Calculations with SevenNet-l3i5 in SevenNet 0.13.0 are made for one candidate at a time to find which of 12 crystals of three elements has a mean nearest-neighbour distance of 2.653 Å to within 0.030 Å.

The known mean atomic mass of each candidate is listed below.

| candidate | mean atomic mass (u) |
|---|---|
| NbSbO4 (Cmmm) | 46.44 |
| Al3InN4 (C2/m) | 31.47 |
| Sc2ZnAl (P4/mmm) | 45.57 |
| InFe6Si (R-3m) | 59.75 |
| DyFeCo4 (P-6m2) | 75.68 |
| CsCdF3 (cubic perovskite) | 60.46 |
| Cr5Te3S5 (Cm) | 61.78 |
| HfSi3O8 (C2/m) | 32.56 |
| W3Si5Ge (Fmm2) | 84.95 |
| Nb3VO8 (Pmmm) | 38.14 |
| CoCuPt2 (Pmmm) | 128.16 |
| Sn4SeS3 (C2/m) | 81.25 |

Earlier results for crystals of three elements show that those with a higher mean atomic mass mostly have a larger mean nearest-neighbour distance. This guides the choice of candidates.

The first candidate is Cr5Te3S5. Its mean nearest-neighbour distance comes out as 2.448 Å. Too low. Moving to a higher mean atomic mass, DyFeCo4 (75.68 u) is calculated and yields 2.493 Å. A straight line through the two latest points meets the target near a mean atomic mass of 125.10 u, so CoCuPt2 (128.16 u) is chosen. Result: 2.639 Å. This crystal meets the target, and no further candidates need to be checked.